Task: find the biaxial strain in the (0001) plane at which the in-plane stress of AlCuO2 (R-3m) reached -6.45 GPa, within 0.60 GPa. Calculations were run with rigid-ion Morse in LAMMPS 22 Jul 2025. Runs were possible only at -1.6, -0.8, +0.8 and +1.6 %.

Run 1 was made at +0.8 % and gave 3.00 GPa. So far the result was too high. It is known that more stretching needs more tensile stress. On that basis -0.8 % was chosen next. It gave -3.23 GPa. A linear estimate placed the target at about -1.63 %. The run was made at -1.6 % instead, as the nearest possible setting, and gave -6.71 GPa. That met the target within the tolerance. The search was closed after three runs.